Finding the share of Pt replaced by Ag that gives MnFePt6 (P4/mmm) a set lattice parameter a

We sought the share of Pt replaced by Ag at which the lattice parameter a of MnFePt6 (P4/mmm) reached 3.96 Å to within 0.01 Å, using MACE-MPA-0 calculations in MACE 0.3.16. The search was limited to the settings for which runs were possible, namely 0, 4.17, 8.33 and 16.67 %.

At 0 %, the first result was 3.92 Å.
Because the first run, at an extreme setting, already gave a value that was too low, the search could only move in one direction. 8.33 % came next and gave 3.94 Å.
A linear estimate from the last two runs put the target near 16.7 %, so we ran at 16.67 %, the closest setting available. It gave 3.96 Å.
This was within the tolerance, and the search ended after three runs.

The table below lists all runs described above, in the order in which they were made.

```json
[
  {"share replaced (%)": 0, "a (Å)": 3.92},
  {"share replaced (%)": 8.33, "a (Å)": 3.94},
  {"share replaced (%)": 16.67, "a (Å)": 3.96}
]
```